A crystal with a chosen maximum atomic orbital moment among titanium-doped crystals

Which of 11 titanium-doped crystals has a maximum atomic orbital moment of 0.024 μB, within 0.002 μB? Runs with PBEsol+SOC in VASP test one candidate at a time. The crystal structures were relaxed beforehand with r2SCAN, a different method.

The candidates and their maximum atomic spin moment, as known from earlier calculations, are as follows.

\begin{tabular}{lrrr}
\hline
candidate & crystal structure & defect & max. spin moment of an atom (μB) \\
\hline
La2O3 & P-3m1 & Ti-doped, cell of 45 atoms & 0.56 \\
MgSe & zinc blende & Ti-doped, cell of 54 atoms & 1.49 \\
CaWO4 & I4\_1/a & Ti-doped, cell of 24 atoms & 0.50 \\
YCuO2 & R-3m & Ti-doped, cell of 28 atoms & 0.76 \\
AlAgS2 & I-42d & Ti-doped, cell of 32 atoms & 0.80 \\
GaCuSe2 & I-42d & Ti-doped, cell of 32 atoms & 0.75 \\
InHgAsSe & R3m & Ti-doped, cell of 28 atoms & 0.66 \\
GeTe & R3m & Ti-doped, cell of 32 atoms & 1.43 \\
YVO4 & I4\_1/a & Ti-doped, cell of 24 atoms & 0.14 \\
Mg2AlAgTe4 & I-42m & Ti-doped, cell of 40 atoms & 0.88 \\
AlNi & CsCl type & Ti-doped, cell of 32 atoms & 0.62 \\
\hline
\end{tabular}

Among titanium-doped crystals, a larger maximum atomic spin moment mostly goes with a larger maximum atomic orbital moment, according to earlier results. We use this to choose the next candidate.

Ti-doped AlNi is calculated first. The maximum atomic orbital moment is 0.004 μB. Below the target. Next candidate: Ti-doped Mg2AlAgTe4, with a larger maximum atomic spin moment of 0.88 μB. Result: 0.023 μB. This crystal is the one sought. The search ends.